### Pressure as a control on the change in volume per atom of HfSiC2 (P6_3mc)

Our target is a change in volume per atom of -1.53 % for HfSiC2 (P6_3mc), within 0.20 %. We vary the pressure and calculate each setting with PBEsol in Quantum ESPRESSO. We treat the settings as a discrete list: 2.5, 5, 7.5 and 10 GPa. A run at any value outside this list is not possible.

We begin at 10 GPa, which gives -5.10 %.

Our first choice is the setting at one end of the range, and the result is too low. Only one side is left to search. We continue with 7.5 GPa, which gives -3.94 %.

The last two runs, joined by a straight line, put the target at about 2.3 GPa. We take 2.5 GPa as the nearest setting and find -1.40 %.

This result meets the target within the tolerance, and the search ends.